PbS (rock salt): the biaxial strain in the (001) plane is sought at which the band gap equals 0.504 eV within 0.007 eV. Runs use PBE in Elk 10.4.9. The crystal structures were relaxed beforehand with r2SCAN. The available settings are limited to 0, +1.2, +2.4 and +3.6 %.

The search begins at +2.4 %, with a result of 0.550 eV. Since the value is too high and a single run gives no direction, the next run is at 0 %. Result: 0.438 eV. By a linear estimate the target lies at about +1.4 %. The next run is at the nearest available setting, +1.2 %: 0.501 eV. The target was 0.504 eV. This result is within tolerance, and the search stops here.